Calculations with SevenNet-0+D3(BJ) in SevenNet were used to find the strain along [010] under uniaxial stress that brought the volume per atom of Ga2In2SbAs2P (C2) to 26.155 Å³, within 0.004 Å³. We could run the calculations at 0, +0.5, +1 and +1.5 %, and at no other settings.

Run 1 was made at 0 % and gave 26.099 Å³. Result too low. Because stretching a crystal usually gives it more volume, the search moved to +0.5 %, which returned 26.128 Å³. A straight line through the last two runs reached the target at about +0.97 %. The nearest available setting was +1 %, which gave 26.157 Å³. The result lay within the tolerance, so the search stopped there.